### Choosing the biaxial strain in the (100) plane for a set density in Sr2MnCoO6 (P4/mmm)

The question is which biaxial strain in the (100) plane brings the density of Sr2MnCoO6 (P4/mmm) to 6.29 g/cm³ within 0.01 g/cm³. It is answered by runs with LDA in VASP 6.6.1. Runs are possible only at -2.4, -1.6, -0.8 and 0 %.

The first run, at 0 %, gives 6.14 g/cm³. So far the value is too low. It is known that stretching a crystal usually lowers its density. This points to −0.8 % as the next setting. The result is 6.19 g/cm³. The linear estimate from the last two runs is about −2.40 %. The next run uses the nearest available setting, −2.4 %, and gives 6.29 g/cm³. This is within the tolerance. The search ends.